Target: a mean nearest-neighbour distance of 2.200 Å for YAlInN3 (P3m1), to within 0.002 Å. Variable: biaxial strain in the (0001) plane. Calculations: PBEsol, VASP. Calculations are available only at -3, -2, -1 and 0 %.

An initial calculation at 0 % gives 2.235 Å. It is known that stretching a crystal usually moves its atoms apart. As the value so far is too high, the search continued with -2 %. The result was 2.211 Å.

By a linear estimate from the two latest runs, the target lies at about -2.9 %. The run is made at -3 %, the nearest possible setting, and gives 2.199 Å. This satisfies the tolerance for the target value 2.200 Å, and the search ends after three runs.